**Selecting from crystals that contain rubidium by band gap**

The search covers 8 crystals that contain rubidium and looks for a band gap of 1.11 eV, allowing 0.20 eV. Candidates are calculated singly with LDA, using GPAW. The geometries entering the workflow had already been relaxed using PBE, not the method of the property calculations. The following table lists the known mean atomic mass of each candidate.

| candidate | structure | mean atomic mass (u) |
|---|---|---|
| Rb2HfCdSe4 | P-6m2 | 97 |
| Rb2SnCl6 | Fm-3m | 56 |
| RbBe2BO3F2 | R32 | 22 |
| Rb2SnBr6 | Fm-3m | 85 |
| CsRbLi4Cl6 | C2/m | 38 |
| Rb2SnI6 | Fm-3m | 117 |
| CsRbLu2Se4 | P1 | 111 |
| RbAlO2 | Fd-3m | 36 |

Earlier results for crystals that contain rubidium indicate that a higher mean atomic mass mostly goes with a smaller band gap, and the workflow uses this to choose among the candidates. The first calculation, for Rb2HfCdSe4, yields 0.00 eV. The result falls short of the target, so the search moves to Rb2SnCl6, whose mean atomic mass of 56 u is lower. It gives 2.26 eV. From the last two points, a linear estimate suggests a mean atomic mass of roughly 77 u. The candidate nearest to this is Rb2SnBr6, with 85 u, and its result is 1.08 eV. With this value the crystal meets the requirement, and no further candidates need to be calculated.